Locating a target density among crystals that contain phosphorus

Among 9 crystals that contain phosphorus, one with a density of 4.171 g/cm³, within 0.050 g/cm³, is sought. The density is calculated for one candidate after another with LDA in Quantum ESPRESSO. The table below gives the mean atomic mass, which is known beforehand for each candidate.

```
candidate     structure  mean atomic mass (u)
BP            NiAs type                  20.9
GaP         zinc blende                  50.3
LiLaP2O7          I-4m2                  29.1
B3AsPN             P3m1                  25.4
Zr2Ru2AsP           P-6                  81.7
Mg2GePBr3        P4/mmm                  56.0
Al2PN              P3m1                  24.7
AlGaB3P3N2           Cm                  25.0
GaSb2AsP2          P3m1                  75.0
```

Earlier results for crystals that contain phosphorus show that a higher mean atomic mass mostly goes with a higher density. This is used to guide the choice.

LiLaP2O7 is calculated first and yields 4.728 g/cm³.

As the value is too high, BP is calculated next, its mean atomic mass being lower at 20.9 u. The result is 3.495 g/cm³.

With a straight line through the last two results, the target is placed at a mean atomic mass of about 25.4 u. Of the candidates left, B3AsPN is nearest, at 25.4 u, and the result is 4.138 g/cm³.

This crystal is therefore the one sought, and the search is ended.